### Electron affinity across films that contain nitrogen: a targeted search

The question is which of 9 films that contain nitrogen reaches an electron affinity of 3.297 eV to within 0.030 eV. Candidates are calculated one after another with PBE+D3(BJ) in GPAW 26.7.0. The structures used here come from an earlier relaxation carried out with PBE. The candidates and their band gap, as obtained in earlier calculations, are set out below.

| candidate | crystal structure | film | band gap (eV) |
|---|---|---|---|
| Al2PN(11-20) | P3m1 | 7.0 Å | 1.532 |
| GaInAsN(11-20) | R3m | 3.7 Å | 1.395 |
| Ga2PN(11-20) | R3m | 5.3 Å | 0.674 |
| Al5B5As2N8(11-20) | – | 7 Å, As at the surface | 1.427 |
| Al3AsN2(100) | Imm2 | 8.2 Å | 1.473 |
| ZnSiN2(11-20) | R3m | 9.3 Å | 1.151 |
| SiGeN2O(010) | Cc | 5.7 Å | 2.076 |
| Ga2AsN(11-20) | P3m1 | 7.3 Å | 0.583 |
| AlGaAsN(11-20) | P3m1 | 3.6 Å | 2.175 |

Among films that contain nitrogen, earlier calculations indicate that a larger band gap usually goes with a smaller electron affinity, and the search is guided accordingly.

The search starts with Al3AsN2(100), which gives 3.654 eV.

Since the value lies above the target, AlGaAsN(11-20) is chosen for its larger band gap of 2.175 eV. Its result is 3.287 eV.

The result matches the target of 3.297 eV, so this crystal is the one looked for, found after two runs.